## Adjustment of the Fermi velocity of ReO3 (ReO3 type) through the biaxial strain in the (110) plane

The biaxial strain in the (110) plane at which the Fermi velocity of ReO3 (ReO3 type) reaches 8.61 ×10⁵ m/s, within 0.01 ×10⁵ m/s, is determined from calculations with PBEsol in VASP. The settings accessible to the calculations are restricted to 0, +0.5, +1 and +1.5 %.

At +1 %, a value of 8.50 ×10⁵ m/s is obtained. A second run is required because the first value lies below the target and a single point does not indicate the direction. At +0.5 %, 8.56 ×10⁵ m/s is obtained.

A straight line through the last two results reaches the target at about +0.08 %. The nearest available setting, 0 %, gives 8.62 ×10⁵ m/s. The target value, 8.61 ×10⁵ m/s, is thus reached within the tolerance, and the search was stopped.